**A search over pressure for a chosen minimum direct gap of HfTi3O8 (C222)**

To find the pressure at which HfTi3O8 (C222) had a minimum direct gap of 2.11 eV, within 0.01 eV, a series of PBEsol calculations was run in GPAW 26.7.0. Only the settings 0, 4, 8, 12 and 16 GPa were available for the runs.

At 0 GPa, the first run gave 2.26 eV. Since the first run was at the limit of the range and gave too high a value, every remaining candidate lay on one side of it. The following run used 8 GPa and returned 2.20 eV. A linear estimate from the last two runs put the target at about 20.0 GPa, so the next run was made at the nearest available setting, 16 GPa. It gave 2.11 eV. That value was close enough to 2.11 eV, and no further runs were made. In total the search took three runs.